## Finding the biaxial strain in the (001) plane that gives Ga2In2SbAs3 (Pm) a chosen mean nearest-neighbour distance

This section looks for the biaxial strain in the (001) plane at which Ga2In2SbAs3 (Pm) has a mean nearest-neighbour distance of 2.5202 Å. A deviation of 0.0010 Å is allowed. The calculations use PBEsol+D3(BJ) in VASP 6.6.1. Runs are possible only at the following settings: 0, +1, +2 and +3 %.

The first calculation is at 0 %. The result is 2.5022 Å. So far the result is too low. Since stretching a crystal usually moves its atoms apart, the next setting should be +2 %. The run with +2 % gives 2.5166 Å.

The value moved toward the target, but it did not reach it. So I went further, to +3 %. The result is 2.5241 Å. The settings +2 % and +3 % are neighbours. The target of 2.5202 Å lies between their results. Neither result is within the tolerance. The closest one is +2 %, with 2.5166 Å. A straight line between the two results reaches the target at about +2.5 %.